Setting the pressure for a target volume per atom in TaNb2V2N5 (R3m)

Calculations with PBE in Quantum ESPRESSO are used to find the pressure at which the volume per atom of TaNb2V2N5 (R3m) comes to 9.748 Å³, within 0.010 Å³. The available runs cover 0, 2, 4, 6 and 8 GPa and nothing in between.

We start at 0 GPa and obtain 9.991 Å³.

So far the result is too high, and pressure lowers the volume per atom. That points the search toward 2 GPa, where the value becomes 9.927 Å³.

A linear estimate based on the last two runs lands at about 7.6 GPa, so the next run uses 8 GPa, the nearest available setting. It gives 9.746 Å³.

With the target reached within the tolerance, no further runs are needed. In total the search took three runs.